The aim is to find, among 11 crystals that contain niobium, one with a longitudinal speed of sound of 6.78 km/s to within 0.10 km/s. Each candidate was calculated in turn with PBEsol in the unnamed code.

For each candidate, the mean nearest-neighbour distance from earlier calculations is as follows:

\begin{tabular}{lr}
\hline
candidate & mean nearest-neighbour distance (Å) \\
\hline
NbIr3 (Cu3Au type) & 2.745 \\
HfNb3CN3 (Pm-3m) & 2.214 \\
NbAl5Pt2 (I4/mmm) & 2.595 \\
TaNbAl6 (P4/nmm) & 2.705 \\
NbAlCoRh (P4mm) & 2.531 \\
TaNbMoP3 (P3m1) & 2.482 \\
TiNbCN (Pmm2) & 2.194 \\
TiNbN2 (R3m) & 1.984 \\
ZrTi2NbN4 (P4/mmm) & 2.144 \\
NbMoN2 (Imm2) & 2.180 \\
NbMoSi4 (Cmmm) & 2.640 \\
\hline
\end{tabular}

For crystals that contain niobium, earlier results show that a larger mean nearest-neighbour distance mostly goes with a lower longitudinal speed of sound. The choice of candidate follows this.

1. First up is NbIr3: its longitudinal speed of sound comes out at 5.81 km/s.
2. Too low. A smaller mean nearest-neighbour distance should help, so NbAlCoRh (2.531 Å) comes next, giving 6.39 km/s.
3. Below the target, hence a smaller mean nearest-neighbour distance: TaNbMoP3, with 2.482 Å, gives 6.81 km/s.

This is the crystal sought, so the search ends here.